We determine the pressure at which the lattice parameter c of KHf2InO6 (P4/mmm) reaches 8.042 Å within 0.004 Å, using r2SCAN calculations in GPAW 26.7.0. We considered exclusively the values 0, 2.5, 5 and 7.5 GPa.

Starting from 0 GPa, the result is 8.124 Å. The value so far is too high. Since pressure usually shortens the lattice parameters, the next run uses 5 GPa and gives 8.069 Å.

Next comes 7.5 GPa, the setting closest to the linear estimate of about 7.5 GPa. It gives 8.043 Å. This lies within the tolerance of the target, so the search ends after three runs.

The table below collects every run reported here, ordered as carried out.

| pressure (GPa) | c (Å) |
|---|---|
| 0 | 8.124 |
| 5 | 8.069 |
| 7.5 | 8.043 |